This search covers 15 crystals of space group R3m that contain tin. The aim is a longitudinal speed of sound of 6.3 km/s, within 0.2 km/s, calculated with PET-OMAD-S in UPET 0.3.1, one crystal after another. The mean atomic mass is already known for every candidate:

| candidate | mean atomic mass (u) |
|---|---|
| SnPb4Te4Se | 153.69 |
| CdSnBiP | 117.77 |
| Sn4TeSeS6 | 72.81 |
| Ge7Sn3 | 86.45 |
| Si5Ge4Sn | 54.97 |
| SnPb4TeSe4 | 139.10 |
| SnPb6Te6Se | 157.61 |
| SiSn2C5 | 40.70 |
| Ge4SnTe2S3 | 76.06 |
| Si8GeSn | 41.60 |
| Si7GeSn2 | 50.66 |
| Ge2SnN4 | 45.71 |
| Ge3Sn2Te2Se3 | 94.74 |
| Mg4Si3SnN8 | 25.77 |
| PtSn3SeS7 | 71.22 |

The choice follows a trend from earlier results: in crystals of space group R3m that contain tin, the mean atomic mass and longitudinal speed of sound mostly move in opposite directions, so a higher mean atomic mass points to a lower longitudinal speed of sound.

We begin the search at Mg4Si3SnN8, which yields 8.0 km/s.

We need a lower value and turn to PtSn3SeS7, with a higher mean atomic mass of 71.22 u. It returns 3.6 km/s.

A straight line through the last two results puts the target at a mean atomic mass of about 43.33 u. Of the candidates left, Si8GeSn comes nearest (41.60 u) and gives 6.4 km/s.

This crystal fits 6.3 km/s, so the search closes after three runs.